# Search among films that contain lead for a wanted electron affinity

The aim is to identify, among 9 films that contain lead, one with an electron affinity of 3.367 eV (within 0.050 eV), calculating candidates one after another with LDA in CP2K 2026.2. Structural relaxation had been carried out separately with PBE, prior to the calculations reported here.

The band gap of each candidate, known from earlier calculations, is listed in the following table.

```
candidate	crystal structure	film	band gap (eV)
Ge3SnPb2(100)	I-4m2	4.5 Å	0.415
Pb2SeS(110)	P4mm	12.3 Å	1.071
MgPbSeS(11-20)	R3m	4.0 Å	2.270
PbS(10-10)	P6_3mc	14.2 Å	0.459
SnPb4Se5(11-20)	R-3m	8.7 Å	0.841
PbSeO3(001)	P2_1/m	12.8 Å	3.107
SiPbC2(11-20)	P3m1	3.4 Å	0.709
K2Pb2SbP(11-20)	P3m1	8.9 Å	0.380
Si3PbC4(11-20)	P3m1	8.1 Å	0.254
```

Earlier results for films that contain lead show that those with a larger band gap mostly have a smaller electron affinity. This trend guided the choice of candidates. To begin, Ge3SnPb2(100) is taken, giving an electron affinity of 4.175 eV. The value lies above the target. The search therefore moves to MgPbSeS(11-20), whose band gap of 2.270 eV is larger, and obtains 3.261 eV. Below target. Next is Pb2SeS(110), chosen for its smaller band gap (1.071 eV), with the result 3.780 eV. At the end of the search, no candidate matched. The results so far, combined with the rule that guided the selection, narrow the expected band gap to values between 1.071 eV and 2.270 eV. No candidate left untried falls within these bounds. The closest result, 3.261 eV, was obtained for MgPbSeS(11-20) over three runs in total.